## Screening crystals of space group P-3m1 for a target bulk modulus

I am looking for a crystal among 15 crystals of space group P-3m1 whose bulk modulus is 374.32 GPa, give or take 10.00 GPa. Each candidate is calculated separately with MACE-MPA-0 in MACE 0.3.16.

From earlier calculations I already have the volume per atom of every candidate. They are listed here.

| candidate | volume per atom (Å³) |
|---|---|
| VMnAs2 | 15.850 |
| SrPbO2 | 17.862 |
| Y2SeO2 | 17.654 |
| Sn3SeS2 | 26.002 |
| ZrHfTiN3 | 11.187 |
| TaNb2Ru9 | 15.067 |
| LuScAl2O6 | 10.966 |
| HfW3Mo2N6 | 10.343 |
| Pb3SeS2 | 28.251 |
| AlInCu2Se4 | 24.836 |
| NaLiFe4O6 | 10.673 |
| VWN2 | 9.524 |
| Ti2MoN3 | 9.791 |
| Ge3SeS2 | 21.066 |
| Ca2ZnO3 | 12.684 |

Earlier results for crystals of space group P-3m1 show that those with a larger volume per atom mostly have a lower bulk modulus. This relation guides the choice among the candidates.

Starting with VMnAs2, I obtain a bulk modulus of 55.44 GPa. That is too low, so the next candidate should have a smaller volume per atom. I chose VWN2, whose volume per atom is 9.524 Å³. It gives 380.07 GPa. This crystal meets the criterion, so I stopped after two runs.